Finding the pressure that gives As2H2C9S2Cl2 (P-1) a chosen density

We look for the pressure at which As2H2C9S2Cl2 (P-1) has a density of 2.576 g/cm³, within 0.010 g/cm³, using rVV10 in the unnamed plane-wave code. Keep in mind that runs can be done only at 0, 0.5, 1 and 2 GPa.

The search begins with a run at 0 GPa, which gives 2.432 g/cm³. The current result is too low. We know that pressure raises the density, so we move to 0.5 GPa, and the value there is 2.512 g/cm³. From the last two runs, a linear estimate places the target at about 0.90 GPa. At 1 GPa, the nearest available setting, we obtain 2.577 g/cm³. This result is close enough to 2.576 g/cm³, so we stop here.